I want to find which of 12 crystals of three elements has a maximum zone-centre phonon frequency without LO shift of 257.76 cm⁻¹, within 40.00 cm⁻¹. I calculate the maximum zone-centre phonon frequency without LO shift one candidate at a time with rev-vdW-DF2 in VASP. Each candidate is listed with its mean atomic mass, known beforehand.

\begin{tabular}{lr}
\hline
candidate & mean atomic mass (u) \\
\hline
B3PN2 (P-6m2) & 15.24 \\
In2BrCl (Amm2) & 86.25 \\
NaAuSe (P4/nmm) & 99.64 \\
GeSnO2 (P4/nmm) & 55.83 \\
TiAlPt2 (P4/mmm) & 116.25 \\
MgCdO2 (P4/nmm) & 42.18 \\
Ga2Ge2O5 (P-3m1) & 40.52 \\
ScBN2 (Pmma) & 20.95 \\
Ge2SeS (P4/mmm) & 64.07 \\
PbTiO3 (P4mm) & 60.61 \\
Ge2SeS (Amm2) & 64.07 \\
HfGeO4 (P-4m2) & 52.52 \\
\hline
\end{tabular}

The choice is guided by earlier results for crystals of three elements, where a higher mean atomic mass has mostly come with a lower maximum zone-centre phonon frequency without LO shift.

My first calculation is for In2BrCl. The result is 113.28 cm⁻¹. That is too low, so I take a crystal with a lower mean atomic mass: Ge2SeS (Amm2), with 64.07 u. It gives 281.97 cm⁻¹. The result is close enough to 257.76 cm⁻¹, which makes this the crystal I was after.